## Finding a crystal with a given density among crystals of space group P4/mmm that contain oxygen

For 11 crystals of space group P4/mmm that contain oxygen, the aim was to find one with a density of 8.63 g/cm³, within 0.10 g/cm³. The density was obtained one candidate at a time, with rSCAN in VASP.

The following table lists the mean atomic mass of each candidate, as already known:

| candidate | mean atomic mass (u) |
|---|---|
| PbSbNO2 | 75.0 |
| TaAlSn2O6 | 54.1 |
| CaTi2PbO6 | 43.9 |
| SrTi2PbO6 | 48.7 |
| ZnCdO2 | 52.4 |
| BaTi2PbO6 | 53.6 |
| NbPbNO2 | 69.2 |
| MgCdO2 | 42.2 |
| ZrTiPb2O6 | 64.9 |
| LiCoO2 | 24.5 |
| SbO2F | 43.2 |

Earlier results for crystals of space group P4/mmm that contain oxygen show that those with a higher mean atomic mass mostly have a higher density, and this was used to guide the choice of candidates.

The first calculation was done for CaTi2PbO6 and gave a density of 6.20 g/cm³. Too low a result was obtained, and the next candidate, NbPbNO2, was picked for its higher mean atomic mass of 69.2 u. Its result is 8.61 g/cm³. This crystal is therefore the one that was looked for, and the search was ended there.